The question is which of 8 crystals of space group Cm has a minimum direct gap of 0.68 eV, to within 0.06 eV. The minimum direct gap is calculated for one candidate at a time with VASP 6.6.1 at the PBE+D3(BJ) level.

The mean nearest-neighbour distance of every candidate is already known from previous calculations. The values are as follows.

| candidate | mean nearest-neighbour distance (Å) |
|---|---|
| W4TeS7 | 2.43 |
| ScSb3Te3Se3 | 2.76 |
| ZrHf3SeS7 | 2.55 |
| Ga4N3Cl3 | 1.97 |
| W3MoTeS7 | 2.43 |
| Sc4Te5Se | 2.76 |
| GaIn3S4 | 2.46 |
| ZrHf3N4Cl4 | 2.32 |

Which candidate to try is decided with reference to crystals of space group Cm, for which earlier work shows that a larger mean nearest-neighbour distance is mostly accompanied by a smaller minimum direct gap.

The first candidate is Sc4Te5Se, whose minimum direct gap comes out at 0.17 eV.

As the result falls short of the target, the next candidate should have a smaller mean nearest-neighbour distance. ZrHf3SeS7, with 2.55 Å, yields 0.68 eV.

This is the crystal that was sought, and the search ends after two runs.